Here we search for the biaxial strain in the (11-20) plane that gives BiFeO3 (R3c) a minimum direct gap of 0.831 eV, with a tolerance of 0.009 eV, by running PBEsol calculations in the unnamed code. Runs are available at -2, -1, 0, +1 and +2 % and at no other settings.

To begin, we try 0 %. The result is 0.859 eV. The value is above the target, but a single run does not show the direction. A second run at -2 % gives 0.760 eV. The straight line through our last two points crosses the target near -0.6 %. Running at -1 %, the closest setting, gives 0.813 eV. The search ends without a match. The settings -1 % and 0 % sit next to each other, and the target of 0.831 eV falls between their results, yet both miss the tolerance. Of the two, -1 % comes closest with 0.813 eV. If we draw a straight line between the two results, it meets the target at roughly -0.6 %.